A crystal with the wanted electron affinity among films with (11-20) faces

Question: which of 11 films with (11-20) faces has an electron affinity of 4.988 eV, within 0.050 eV? The electron affinity is calculated for one candidate at a time, with PBE in GPAW. Structures used here were first relaxed at the LDA level. The table below gives the band gap of the candidates as found in earlier calculations.

```json
[
  {"candidate": "Ga3AsP2(11-20)", "crystal structure": "P3m1", "film": "5.8 Å", "band gap (eV)": 0.273},
  {"candidate": "Ga4BiSbP2(11-20)", "crystal structure": "–", "film": "8 Å, Bi at the surface", "band gap (eV)": 0.834},
  {"candidate": "CdHgSeS(11-20)", "crystal structure": "P3m1", "film": "8.4 Å", "band gap (eV)": 1.342},
  {"candidate": "Ga2BiAs(11-20)", "crystal structure": "R3m", "film": "10.5 Å", "band gap (eV)": 0.333},
  {"candidate": "GaBSbAs(11-20)", "crystal structure": "R3m", "film": "3.8 Å", "band gap (eV)": 1.183},
  {"candidate": "InCuPI(11-20)", "crystal structure": "R3m", "film": "18.6 Å", "band gap (eV)": 0.894},
  {"candidate": "LiBSe2(11-20)", "crystal structure": "P3m1", "film": "7.0 Å", "band gap (eV)": 1.321},
  {"candidate": "Mg2ZnCdO4(11-20)", "crystal structure": "P3m1", "film": "4.9 Å", "band gap (eV)": 1.871},
  {"candidate": "HgZnTe2(11-20)", "crystal structure": "R3m", "film": "6.6 Å", "band gap (eV)": 1.232},
  {"candidate": "AlGaSbAs(11-20)", "crystal structure": "R3m", "film": "8.3 Å", "band gap (eV)": 0.805},
  {"candidate": "Li2NbBiO6(11-20)", "crystal structure": "R-3", "film": "10.3 Å", "band gap (eV)": 1.153}
]
```

For films with (11-20) faces, earlier results link a larger band gap with a smaller electron affinity in most cases. Candidates are picked with this in mind.

Beginning with AlGaSbAs(11-20) gives 4.085 eV.

To bring the value up, Ga3AsP2(11-20) is chosen (band gap 0.273 eV, smaller). Result: 4.968 eV.

Close enough to 4.988 eV, so this crystal is the answer. Stopped after two runs.